Question: which share of N replaced by C gives HfN (rock salt) a density of states near the Fermi level of 0.309 states/eV per atom, within 0.008 states/eV per atom? It is answered by runs with optB86b-vdW in VASP. The setting must be one of 0, 25, 50, 75 and 100 %, as no other runs are possible.

The first run, at 25 %, gives 0.258 states/eV per atom. Since the value is too low and a single run gives no direction, a second run follows at 75 %, with 0.176 states/eV per atom. The value moved away from the target. Going the other way, to 0 %, gives 0.308 states/eV per atom. Here the result meets the target of 0.309 states/eV per atom within the tolerance, and the search is finished.